# Target longitudinal speed of sound within a set of crystals of space group Pm that contain nitrogen

Which of 11 crystals of space group Pm that contain nitrogen has a longitudinal speed of sound of 7.48 km/s, within 0.10 km/s? To answer this, candidates are calculated one after another using PBE in VASP 6.6.1. For each candidate, the mean atomic mass is available in advance, as follows.

```
candidate,mean atomic mass (u)
AlInB2N4,27
AlGaB2N4,22
Al3BP2N2,23
ScAl2GaN4,28
AlGaIn2N4,48
Al2GaInN4,37
GaAl3N4,26
Al3InP2N2,36
Si3Ge2SnN8,33
Al3GaP2N2,30
Ga2In2AsN3,61
```

Previous results show a tendency, within crystals of space group Pm that contain nitrogen, for a higher mean atomic mass to go with a lower longitudinal speed of sound. This informs the order in which candidates are examined.

1. The search starts with Ga2In2AsN3, which gives 5.29 km/s.
2. The value falls short of the target, so the next candidate should have a lower mean atomic mass. Al2GaInN4, at 37 u, gives 7.59 km/s.
3. Since the result is above the target, AlGaIn2N4 is chosen next for its higher mean atomic mass of 48 u. Its result is 6.42 km/s.

On the basis of the search rule and the values obtained, the required mean atomic mass lies between 37 u and 48 u. None of the candidates not yet calculated has a mean atomic mass in this interval, and the search therefore stops here. The nearest value obtained was 7.59 km/s, for Al2GaInN4.